The aim here is a density of states near the Fermi level of 0.277 states/eV per atom for Li5Al4 (P-3m1), to within 0.009 states/eV per atom, by adjusting the thickness of a film with (10-10) faces. Each trial is a calculation with PBEsol in GPAW 26.7.0. It helps to keep in mind that the calculations cover just 3.8, 7.7, 11.5 and 15.4 Å, and nothing beyond these settings.

At 3.8 Å, the starting point, the result is 0.443 states/eV per atom. The first run already used a setting at one end of the available range, and its result came out too high. That leaves only settings on one side to try, so the next run uses 7.7 Å. It gives 0.347 states/eV per atom.

The result has moved toward the target but has not reached it, so we continue to 11.5 Å and get 0.294 states/eV per atom. The direction was right and the step too small. At 15.4 Å, further along, the result is 0.272 states/eV per atom. With this, the target of 0.277 states/eV per atom is met within the tolerance, and no further runs are needed.